## The search for a given density among crystals that contain tin

Calculations with PET-OMAD-S in UPET are used to find, among 9 crystals that contain tin, a crystal with a density of 7.042 g/cm³, within 0.100 g/cm³. The candidates are treated one at a time.

The mean atomic mass of each candidate is already known and is listed in the following table.

| candidate | structure | mean atomic mass (u) |
|---|---|---|
| SnPbTe2 | P4/nmm | 145 |
| Ge5SnN8 | Pm | 42 |
| Zn2SiSnSb4 | I-4 | 96 |
| CaSnPb2 | P4/mmm | 143 |
| Sn2PbSe3 | P-3m1 | 114 |
| NaSn2As2 | R-3m | 82 |
| Si2Ge3SnN8 | Pm | 36 |
| NiSnAs2 | R3m | 82 |
| Si2Ge2Sn | R3m | 64 |

Among crystals that contain tin, a higher mean atomic mass has generally been found to accompany a higher density in earlier results. The selection of candidates is guided accordingly.

For NiSnAs2, the first crystal considered, the density comes out as 6.080 g/cm³.

To raise the result, a candidate with a higher mean atomic mass is selected, namely Zn2SiSnSb4 (96 u). It yields 5.482 g/cm³.

This departs from the rule of thumb: the result for Zn2SiSnSb4 lies further from the target, so factors other than the mean atomic mass must also play a part. Since the result falls short of the target, the next candidate is chosen with a higher mean atomic mass. This is CaSnPb2, with a mean atomic mass of 143 u, and its calculation yields 8.554 g/cm³.

Linear estimation from the two latest results indicates a mean atomic mass of about 120 u. Of those remaining, Sn2PbSe3 (114 u) is the nearest, and it gives 6.986 g/cm³.

The result matches the target of 7.042 g/cm³ within the tolerance, so this crystal is identified as the one sought.